To find the shear strain between [1-100] and [0001] that gives Co3Cu (P-6m2) a mean nearest-neighbour distance of 2.4595 Å (within 0.0008 Å), I ran a series of PBE calculations in VASP 6.6.1. Only the following settings can be run: 0, +1.12, +2.25 and +3.38 %.

The first run, at 0 %, gives 2.4654 Å. At an end of the range, the first value was too high. There is nothing further out to try, so the search steps inward to +1.12 %, where the value is 2.4600 Å. That is within tolerance of the target, so the search stops here.